Which thickness of a film with (11-20) faces yields an ionisation energy of 2.122 eV (within 0.003 eV) for Cs2O (R-3m)? We answer with r2SCAN calculations in VASP 6.6.1. The set of possible settings consists of 6.2, 10.3, 14.4 and 18.6 Å and nothing in between.

We begin with 10.3 Å. The result is 2.166 eV. The value is too high. A single run cannot show the direction, so a second run at 6.2 Å follows and gives 2.308 eV. The direction is wrong. At 18.6 Å, on the other side, we obtain 2.115 eV. Between 10.3 Å and 18.6 Å the value crosses the target, so we pick 14.4 Å. The result is 2.123 eV. This matches the target 2.122 eV within the tolerance, so no further run is needed. The search uses four runs.